Which of the 14 crystals of two elements reaches a minimum direct gap of 2.98 eV, within 0.10 eV? The candidates are calculated in turn with PBE0, using VASP 6.6.1. Before the present calculations, all structures were relaxed with PBE+D3(BJ). The mean atomic mass is already known for each candidate and is listed below.

| candidate | structure | mean atomic mass (u) |
|---|---|---|
| Al2S3 | P-3m1 | 30 |
| ZrCl4 | P2/c | 47 |
| WS2 | P6_3/mmc | 83 |
| SnCl4 | P2/c | 52 |
| TiCl4 | P2/c | 38 |
| ZnO | wurtzite | 41 |
| ZnO | zinc blende | 41 |
| SnS2 | CdI2 type | 61 |
| WSe2 | P6_3/mmc | 114 |
| CdCl2 | P4_2/nmc | 61 |
| V2O5 | P-1 | 26 |
| SnI4 | P2/c | 125 |
| Sb2S3 | R-3m | 68 |
| HgF2 | rutile | 80 |

For crystals of two elements, earlier results indicate that a higher mean atomic mass mostly goes with a smaller minimum direct gap, and the choice of candidates is guided by this.

The calculation for SnCl4, the first candidate, yields 4.39 eV.

The result exceeds the target. The next candidate therefore has a higher mean atomic mass: WS2 (83 u), which gives 3.01 eV.

This agrees with the target of 2.98 eV within the tolerance, which identifies the crystal sought after two runs.